For ScGaIn2N4 (P3m1), we are looking for the biaxial strain in the (0001) plane that gives a density of 5.586 g/cm³ within 0.020 g/cm³. Each run is a PBE calculation in VASP 6.6.1. The available settings are -2.4, -1.2, 0, +1.2 and +2.4 %, and nothing in between can be run.

The first run, at 0 %, gives 5.671 g/cm³.

So far the result is too high. Since stretching a crystal usually lowers its density, we moved to +1.2 % next, and that gave 5.589 g/cm³. We are now within the tolerance of the target, so no further runs are needed. In total the search took two runs.